This search covers 14 crystals of four elements. The target is a Young's modulus of 427 GPa, within 8 GPa. We run PET-OMat-S in UPET 0.3.1 for one candidate at a time.

Here is the volume per atom for each candidate, taken from earlier calculations.

| candidate | structure | volume per atom (Å³) |
|---|---|---|
| ZrHfMoN3 | P3m1 | 11.32 |
| Mn4FeRh7Si4 | P-43m | 13.07 |
| Al3CoNiRh | P4mm | 12.43 |
| CdSiTeC | R3m | 22.81 |
| MnFeNi9Pt | P3m1 | 11.51 |
| Mn2Al3InCo2 | Fmmm | 13.20 |
| Ba2SbAsS6 | Fm-3m | 25.03 |
| Zr2AlInN4 | Cmmm | 11.81 |
| Ba2CuAuAs2 | P-6m2 | 27.17 |
| CsRbCa2Cl6 | P4/mmm | 32.32 |
| Ni3Mo3SiGe2 | P-6 | 13.38 |
| SmInRh2Bi | I4mm | 23.01 |
| AlInB4N6 | P3m1 | 8.16 |
| TaNb4W8Mo | Amm2 | 16.80 |

For crystals of four elements, earlier results show that a larger volume per atom mostly goes with a lower Young's modulus. We use this to pick the next candidate. The first candidate is Mn4FeRh7Si4. The calculation gives 166 GPa. The value is below the target. So the next crystal should have a smaller volume per atom. ZrHfMoN3 has 11.32 Å³, and it gives 240 GPa. Too low. We move to a smaller volume per atom and choose AlInB4N6, whose volume per atom is 8.16 Å³. The result is 425 GPa. This value is close enough to 427 GPa. We have found our crystal.